### Which of the crystals that contain tungsten has the bulk modulus I am after

Using PBEsol in VASP, I compute the bulk modulus of one candidate after another among 12 crystals that contain tungsten until one is at 63.6 GPa to within 10.0 GPa. From earlier calculations I already have the volume per atom of each candidate:

```json
[
  {"candidate": "Cs2WCl6", "structure": "Fm-3m", "volume per atom (Å³)": 28.9},
  {"candidate": "TaRuW2", "structure": "F-43m", "volume per atom (Å³)": 15.6},
  {"candidate": "WN", "structure": "wurtzite", "volume per atom (Å³)": 11.6},
  {"candidate": "Rh2WMo", "structure": "P4/mmm", "volume per atom (Å³)": 14.4},
  {"candidate": "CoW", "structure": "Pmma", "volume per atom (Å³)": 12.7},
  {"candidate": "TaWN", "structure": "P4/nmm", "volume per atom (Å³)": 12.3},
  {"candidate": "TaWC2", "structure": "P4/mmm", "volume per atom (Å³)": 10.6},
  {"candidate": "MgWO4", "structure": "Cmcm", "volume per atom (Å³)": 13.3},
  {"candidate": "W3Si4Ge2", "structure": "C2/m", "volume per atom (Å³)": 13.9},
  {"candidate": "WSi", "structure": "CsCl type", "volume per atom (Å³)": 13.9},
  {"candidate": "ZnWO4", "structure": "F-43m", "volume per atom (Å³)": 25.9},
  {"candidate": "ReWO6", "structure": "P4/mmm", "volume per atom (Å³)": 13.6}
]
```

For crystals that contain tungsten, earlier results suggest that when the volume per atom is larger, the bulk modulus is mostly lower. That guides my next pick.

Candidate 1 is W3Si4Ge2. Result: 218.4 GPa. Above target. Next candidate: ZnWO4, volume per atom 25.9 Å³, which is larger. It gives 67.2 GPa. This is within tolerance, so the search ends here after two runs.